# Selection of a crystal by formation energy from crystals that contain aluminium

Target: a formation energy of -0.553 eV/atom, within 0.100 eV/atom. Candidates: 12 crystals that contain aluminium. Method: LDA in Quantum ESPRESSO, one candidate per run.

Each candidate has a mean nearest-neighbour distance from earlier calculations. These are listed below.

| candidate | structure | mean nearest-neighbour distance (Å) |
|---|---|---|
| AlIn2Sb3 | I-4m2 | 2.720 |
| AlGa3SbP3 | Pmm2 | 2.384 |
| SrAl2H2 | P-3m1 | 1.897 |
| YAlO3 | cubic perovskite | 1.974 |
| Sc2AlInN4 | R-3m | 2.169 |
| Al2GaSbAs2 | P3m1 | 2.468 |
| HfAlB4 | Pmmm | 1.960 |
| Al3B3Sb2N4 | Cm | 1.733 |
| ScAlGaN3 | P3m1 | 2.088 |
| TiAlWMo | F-43m | 2.686 |
| Sc2AlInO6 | R3 | 1.960 |
| TiAlCN | P4/mmm | 2.078 |

The choice of the next candidate follows a trend from earlier results for crystals that contain aluminium: where the mean nearest-neighbour distance is larger, the formation energy is mostly higher as well.

First, SrAl2H2 is calculated. Result: -0.427 eV/atom. The result exceeds the target. Next comes Al3B3Sb2N4, whose mean nearest-neighbour distance is smaller at 1.733 Å. Result: -0.481 eV/atom. This matches -0.553 eV/atom within the tolerance. The search ends here.